Target minimum optical phonon frequency within a group of crystals of three elements

Among 8 crystals of three elements, which one has a minimum optical phonon frequency of 49.41 cm⁻¹, within 3.00 cm⁻¹? PBE+D4 calculations in VASP are run for one candidate at a time.

Candidates and their known mean atomic mass:

| candidate | structure | mean atomic mass (u) |
|---|---|---|
| In2TeSe | R3m | 109.1 |
| CsCdF3 | cubic perovskite | 60.5 |
| CaCdBr4 | P2/m | 78.7 |
| NaLi2Sb | Heusler | 39.7 |
| Li2AgSb | Heusler | 60.9 |
| Al5CuS8 | F-43m | 32.5 |
| InBP2 | P-4m2 | 46.9 |
| CdZnS2 | P3m1 | 60.5 |

For crystals of three elements, earlier results indicate that the minimum optical phonon frequency is mostly lower where the mean atomic mass is higher. The search uses this to decide which candidate to try. The first candidate is InBP2. Its minimum optical phonon frequency is 105.72 cm⁻¹. That is too high. So the next candidate has a higher mean atomic mass: CaCdBr4, with 78.7 u. It gives 49.66 cm⁻¹. This crystal meets the target. Done.